For Ga2TeSe (P6_3mc), the aim is a maximum zone-centre phonon frequency without LO shift of 291.5 cm⁻¹, within 1.0 cm⁻¹, and the quantity to be varied is the biaxial strain in the (0001) plane. The calculations were carried out at the PBE+D3(BJ) level in VASP. Calculations are, however, available only at -3, -1.5, 0, +1.5 and +3 %, so the answer must be drawn from these settings alone.

The calculation at 0 % returns 288.2 cm⁻¹. This is too low, and a single run does not show in which direction to proceed, so a second run is made at -1.5 %. It gives 295.2 cm⁻¹. The available settings do not permit the target to be met. The results for -1.5 % and 0 %, which are neighbours, lie on either side of 291.5 cm⁻¹, yet each misses it by more than the tolerance. 0 % gives the closest value, 288.2 cm⁻¹. A straight line between the two results crosses the target at around -0.7 %.